Among 11 crystals that contain barium, one with a volume per atom of 27.530 Å³ within 0.500 Å³ is searched for. Each candidate is calculated in turn with SevenNet-l3i5 using SevenNet 0.13.0. For each candidate, the known mean atomic mass is given in the following table.

| candidate | structure | mean atomic mass (u) |
|---|---|---|
| BaHfAl2O6 | I-42m | 46.58 |
| BaSrHf2O6 | Cmmm | 67.79 |
| Ba2TaBiO6 | I4/m | 76.06 |
| BaTaPO2 | P4/mmm | 76.25 |
| Ba3ZrTi2Se9 | P4mm | 87.31 |
| Ba2Sr2RuMoO8 | Amm2 | 55.35 |
| BaSrCuO3 | Pmmn | 56.08 |
| Ba2LaTaO6 | C2/m | 69.05 |
| Ba2TiSnSe6 | P4/mmm | 91.51 |
| BaSc2Si2O8 | P-3 | 31.65 |
| Ba4SO3 | Cmce | 78.67 |

For crystals that contain barium, earlier calculations indicate that the volume per atom is mostly larger where the mean atomic mass is higher. Candidates are selected with this in mind.

BaSc2Si2O8 is calculated first, giving 17.094 Å³. Too low. A higher mean atomic mass is chosen next, that of BaSrHf2O6 (67.79 u), which yields 14.488 Å³. The result for BaSrHf2O6 moved away from the target, against the rule of thumb, so the mean atomic mass is not all that counts. The search is continued. Since the value is too low, Ba2TiSnSe6 is calculated next for its higher mean atomic mass of 91.51 u. The result is 28.833 Å³. A straight line through the last two results puts the target at a mean atomic mass of about 89.36 u. Ba3ZrTi2Se9 comes nearest among those left (87.31 u) and gives 27.714 Å³. The crystal sought is thus identified after four runs.